## Transverse speed of sound as the selection criterion among crystals of space group P-3m1 that contain ruthenium

The target was a transverse speed of sound of 3.953 km/s, within 0.040 km/s, among 9 crystals of space group P-3m1 that contain ruthenium. Calculations used PBEsol in Quantum ESPRESSO 7.5, one candidate at a time.

The candidates and their known mean atomic masses are listed below.

```
candidate  mean atomic mass (u)
Al3RhRu2                   64.3
Al3Rh2Ru                   64.6
Ti3RuOs2                  104.2
Ga3NiRu2                   78.3
IrRu                      146.6
Al3NiRu2                   57.0
RhRu                      102.0
RuMoN2                     56.3
Sc3Rh2Ru                   73.6
```

Earlier results for crystals of space group P-3m1 that contain ruthenium showed that those with a higher mean atomic mass mostly had a lower transverse speed of sound. This trend guided the choice of candidates. The first calculation, for RhRu, returned 3.499 km/s. Since the value fell short of the target, Al3Rh2Ru was chosen for its lower mean atomic mass of 64.6 u. Its result was 3.937 km/s. This crystal met the target, so the search stopped here.